The question taken up next concerns CoNiGe2 (Pmn2_1): which biaxial strain in the (001) plane gives it a strain normal to the plane of −2.2 %, to within 0.3 %? It is settled by calculations with PET-OMAD-S in UPET 0.3.1. Calculations are available at -2, -1, +1 and +2 % and at no other settings.

The search opens with a run at +2 %, which gives −2.8 %.

So far the result is too low. It is known that a crystal that is stretched in a plane usually gets thinner across it, and this points the search toward −1 %. The value there is 1.4 %.

With the target between the values at −1 % and +2 %, the next setting is +1 %, lying between these two. The result is −1.4 %.

Both +1 % and +2 %, adjacent in the list of settings, give results on opposite sides of the target of −2.2 %, and neither is close enough. The nearer is +2 %, with −2.8 %. Interpolating linearly between them gives about +1.6 %.